This section describes a search for the biaxial strain in the (0001) plane that brings the minimum direct gap of CdZnS2 (P3m1) to 1.36 eV, within 0.01 eV. All runs use LDA in SIESTA 5.4.2. Calculations are available only at the following settings: -2, -1, 0, +1 and +2 %.

Starting at 0 %, the value obtained is 1.46 eV. The value exceeds the target, but one run alone does not indicate the direction of change. A second calculation at +2 % gives 1.49 eV.

Since the previous step led away from the target, the setting is moved to the other side, to -1 %, where the result is 1.42 eV. The change was in the correct direction but insufficient. Continuing to -2 % gives 1.36 eV. This result is within the tolerance, and the search ends after four runs.

A complete record of the runs described above, in the order of execution, is given below.

```
strain (%),minimum direct gap (eV)
0,1.46
2,1.49
-1,1.42
-2,1.36
```